The runs below search for the share of W replaced by Ta that gives WB (I4_1/amd) a distance to the site's neighbours of 2.378 Å, allowing 0.002 Å either way. They were done with r2SCAN in the unnamed plane-wave code. Within this data set, results can only be looked up at 0, 5, 12.5 and 25 %.

The first setting tried is 0 %, and the result is 2.347 Å. The search started at one end of the available settings. That first value is too low, so the remaining candidates all lie on one side, and 5 % comes next. Its result is 2.366 Å. Moving further in the same direction, the run at 12.5 % gives 2.370 Å. A linear estimate from the last two runs gives about 27.5 %. The next run is therefore at 25 %, the nearest available setting, and the result is 2.379 Å. That lies close enough to the target of 2.378 Å, so no further runs are needed.